For MnCoF4 (Cmmm), the strain along [100] under uniaxial stress is sought at which the volume per atom equals 12.09 Å³ to within 0.01 Å³. The calculations use PBEsol in VASP 6.6.1. The available settings are limited to -1.6, -0.8, 0, +0.8 and +1.6 %, and no runs can be made at other values.

The search begins at 0 %, with a result of 12.04 Å³.
The value obtained is too low. Physically, stretching a crystal usually gives it more volume. The search accordingly proceeds to +0.8 %, with a result of 12.09 Å³.
The result lies within the tolerance of the target value, so the search is complete after two runs.